## On the pressure required for a chosen mean nearest-neighbour distance in CaY2CrO6 (R-3)

We determine the pressure at which the mean nearest-neighbour distance of CaY2CrO6 (R-3) reaches 1.9875 Å to within 0.0030 Å, using PBEsol calculations in GPAW. The search is restricted to the discrete settings 0, 4, 8 and 12 GPa.

Starting at 0 GPa, we obtain 2.0146 Å. The result to date is too high. It is established that pressure usually brings the atoms closer together, so the search continues with 4 GPa, for which a value of 1.9967 Å is obtained. Although the last step approached the target, it fell short, so a run further on, at 12 GPa, is made. This yields 1.9679 Å. A linear estimate based on the last two runs places the target near 6.6 GPa. The closest setting available is 8 GPa, which yields 1.9813 Å. No admissible setting is found: 4 GPa and 8 GPa are neighbouring settings whose results bracket 1.9875 Å, but neither lies within the tolerance. The nearest result, 1.9813 Å, is obtained with 8 GPa, and a straight line between the two results reaches the target at about 6.4 GPa.